**A target density among crystals of space group C2/m**

Among 11 crystals of space group C2/m, one with a density of 6.100 g/cm³ is sought, within 0.200 g/cm³. The candidates are calculated one by one with PBEsol in VASP.

For every candidate, the mean atomic mass is already available. The list follows.

```
candidate  mean atomic mass (u)
MoP2                      52.63
BaCO3                     39.47
Cu3Pt                     96.43
In2Ni3Sn2                 91.88
Zr2HfTiN4                 58.10
Al2NiB6                   19.72
HfTiC2                    62.59
GaInTe3                  113.47
K2WO4                     46.58
NbMo5N6                   54.72
LaGaAu2O4                 83.32
```

Earlier results for crystals of space group C2/m show a trend. Those with a higher mean atomic mass mostly have a higher density. This trend guides the choice of candidates.

For K2WO4, the first candidate, the density is 4.242 g/cm³. The result is below the target. The next candidate should have a higher mean atomic mass. That is HfTiC2, at 62.59 u, which gives 9.348 g/cm³. By a straight line through the last two results, the target lies near a mean atomic mass of 52.41 u. The next candidate is MoP2, with 52.63 u. It gives 6.108 g/cm³. This matches the target of 6.100 g/cm³ within the tolerance. The search ends with this crystal.